Among 15 crystals of space group R3m, a crystal is sought whose minimum direct gap is 0.4 eV ± 0.1 eV. Candidates are calculated one by one with TPSS in VASP.

Known mean atomic mass of the candidates:

\begin{tabular}{lr}
\hline
candidate & mean atomic mass (u) \\
\hline
Tl3AsS3 & 112.0 \\
GaAlP2 & 39.7 \\
SiC & 20.0 \\
Si4GePbN8 & 36.0 \\
Sc2AlGaN4 & 30.3 \\
Al2SbAs & 62.7 \\
GeC & 42.3 \\
Si3Sn & 50.7 \\
SnPbTeSe & 133.1 \\
AlInP2 & 50.9 \\
Tl3AsO3 & 105.2 \\
InAlSb2 & 96.3 \\
BaTiO3 & 46.6 \\
AlGaO3 & 28.9 \\
B2PN & 16.7 \\
\hline
\end{tabular}

For crystals of space group R3m, earlier results indicate that the minimum direct gap is mostly smaller where the mean atomic mass is higher. The search uses this as a guide. Run 1: Sc2AlGaN4, 1.5 eV. Too high. Next: Al2SbAs, with a higher mean atomic mass (62.7 u). Result: 0.6 eV. The result exceeds the target. The next candidate has a higher mean atomic mass: InAlSb2 (96.3 u), giving 0.5 eV. This is the crystal sought. The search is complete after three runs.